Strain along [110] under uniaxial stress required for a target volume per atom of Zn4SiGeO8 (I-4)

Calculations with MACE-MPA-0+D3(BJ) in MACE determine the strain along [110] under uniaxial stress at which the volume per atom of Zn4SiGeO8 (I-4) comes to 12.02 Å³, within 0.01 Å³. Calculations are available only at -1, 0, +1 and +2 %.

The first run, at +2 %, gives 12.05 Å³. So far the value is too high, and stretching a crystal usually gives it more volume. This points to 0 %, which gives 11.99 Å³.

By a straight line through the last two results, the target lies at about +1.0 %. Run at the nearest setting, +1 %: 12.02 Å³. The result is within the tolerance, so the search stops here, after three runs.